Finding the strain along [0001] under uniaxial stress that gives WSe2 (P6_3/mmc) a target band gap

For WSe2 (P6_3/mmc), I want the strain along [0001] under uniaxial stress that puts the band gap at 0.63 eV, within 0.01 eV. The runs use PBE+D3(BJ) in GPAW. I can give results for -4.5, -3, -1.5 and 0 % only, since these are the settings at which runs are possible.

My first run is at 0 % and yields 0.85 eV.

At the extreme setting used first, the computed value is too high. The remaining settings lie on a single side, and −1.5 % is taken next. It gives 0.78 eV.

A straight line through the last two runs reaches the target at about −4.7 %. The nearest available setting is −4.5 %, which gives 0.63 eV.

That is close enough to the target of 0.63 eV, and the search ends here.